Among 10 films that contain tungsten, the workflow seeks one with a surface energy within 0.10 J/m² of 3.42 J/m², calculating the surface energy with PET-OMat-S in UPET 0.3.1 for one candidate at a time. Earlier calculations give the mean nearest-neighbour distance of each candidate:

```
candidate         crystal structure    film  mean nearest-neighbour distance (Å)
WMo3(110)                      Cmme   7.8 Å                                 2.58
ScWO4(010)                     Cmmm  13.9 Å                                 2.00
W3Si4Ge2(100)                  C2/m  12.0 Å                                 2.59
TiAl2W3C2(11-20)               P3m1   7.5 Å                                 2.22
WSiC2(11-20)                   P3m1   7.8 Å                                 1.90
W6Mo(110)                      C2/m  13.0 Å                                 2.67
WGe(001)                      P2_13  12.5 Å                                 2.54
W2Si3Ge(010)                   Amm2   9.1 Å                                 2.56
TiWPC(11-20)                    R3m   9.4 Å                                 2.19
Ag4WO4(001)                  I4/mmm   7.3 Å                                 2.12
```

For films that contain tungsten, the surface energy is mostly higher where the mean nearest-neighbour distance is larger, according to earlier results. The next candidate is chosen on this basis.

1. Starting with Ag4WO4(001), the result is 0.33 J/m².
2. Since the value is too low, the next candidate is W3Si4Ge2(100), whose mean nearest-neighbour distance is larger (2.59 Å). Result: 1.83 J/m².
3. To raise the result, W6Mo(110) is tried, with a larger mean nearest-neighbour distance of 2.67 Å. It gives 3.39 J/m².

The crystal therefore meets the target 3.42 J/m², which completes the search.